Let's find a crystal among 11 crystals that contain germanium whose mean nearest-neighbour distance is 1.96 Å, within 0.03 Å. We run SevenNet with SevenNet-l3i5 on one candidate at a time.

For every candidate we already know the mean atomic mass, listed below.

| candidate | mean atomic mass (u) |
|---|---|
| Mg2CoGeO4 (R3m) | 31 |
| MgGeO3 (C2/m) | 29 |
| Zr2GeO6 (Immm) | 39 |
| FeCoGe2 (P2_1) | 65 |
| NiPtSiGe (P2_1/m) | 89 |
| Mg2GeO4 (I-42d) | 26 |
| W2MoSi4Ge2 (Imm2) | 80 |
| MgGe3O4 (P2_1/m) | 38 |
| RhGe (P2_13) | 88 |
| Fe3Rh3SiGe2 (P-6) | 72 |
| WMoSi3Ge (Amm2) | 73 |

For crystals that contain germanium, earlier results suggest that a higher mean atomic mass mostly goes with a larger mean nearest-neighbour distance. That tells us which candidate to try.

1. Our first choice is Mg2GeO4, and we get 1.84 Å.
2. This is below the target. The next crystal is MgGe3O4, whose mean atomic mass of 38 u is higher. It gives 1.96 Å.

That settles it: this is the crystal we were looking for, found after two runs.